How a crystal with a target Fermi velocity is picked out from crystals of space group Cmmm

Here it is shown how one of 9 crystals of space group Cmmm can be found with a Fermi velocity within 0.09 ×10⁵ m/s of 4.26 ×10⁵ m/s. Each calculation is made with PBE in SIESTA and covers a single candidate. From earlier calculations, the mean nearest-neighbour distance is already available for every candidate. These values are shown below.

```
candidate  mean nearest-neighbour distance (Å)
TiNbGe2                                   2.63
ZrSi                                      2.75
Fe2CoPd                                   2.60
TaW                                       2.80
Fe2CoNi                                   2.51
Co2NiPd                                   2.54
HfMo                                      2.80
Fe2CoPt                                   2.62
Fe2CoCu                                   2.54
```

Earlier results for crystals of space group Cmmm show that those with a larger mean nearest-neighbour distance mostly have a higher Fermi velocity. This is used to guide the choice of the next candidate.

The calculation is first made for Fe2CoPt, giving 2.97 ×10⁵ m/s.

The value is too low. The next candidate is therefore ZrSi, whose mean nearest-neighbour distance of 2.75 Å is larger, and 4.32 ×10⁵ m/s is found for it.

With this crystal the target is reached, so no further candidates need to be calculated.